Pressure required for a given band gap of Al2GaN3 (P4/nmm)

For Al2GaN3 (P4/nmm), the pressure is sought at which the band gap equals 2.57 eV within 0.03 eV. All runs use rVV10 in Quantum ESPRESSO 7.5. Structural relaxation preceded these calculations and was done with r2SCAN. Calculations are available only at the following settings: 0, 5, 10 and 20 GPa.

Starting at 0 GPa yields 2.27 eV. Too low a value at the very first setting, which lies at one end of the range, leaves settings on one side only. Of these, 5 GPa is tried next and gives 2.42 eV. The last two runs, joined by a straight line, point to roughly 10.0 GPa. 10 GPa is the closest setting available and yields 2.56 eV. The search is complete after three runs, since the result lies within the tolerance.